The biaxial strain in the (0001) plane that gives HfSiC2 (P3m1) a chosen band gap

Here, HSE06@PBE calculations in GPAW locate the biaxial strain in the (0001) plane that gives HfSiC2 (P3m1) a band gap of 1.60 eV to within 0.03 eV. The calculations use crystal structures relaxed beforehand with another method, PBEsol. Runs are possible at -1.6, -0.8, 0, +0.8 and +1.6 % only.

A first run at 0 % returns 1.94 eV. That exceeds the target. To learn which way to go, a second run at +0.8 % follows and returns 2.10 eV. By a linear estimate from the last two runs, the target lies at about -1.70 %. At the nearest setting, -1.6 %, the result is 1.61 eV. This result is close enough to 1.60 eV, and the search ends after three runs.

The table that follows collects the runs described above in chronological order.

| strain (%) | band gap (eV) |
|---|---|
| 0 | 1.94 |
| 0.8 | 2.10 |
| -1.6 | 1.61 |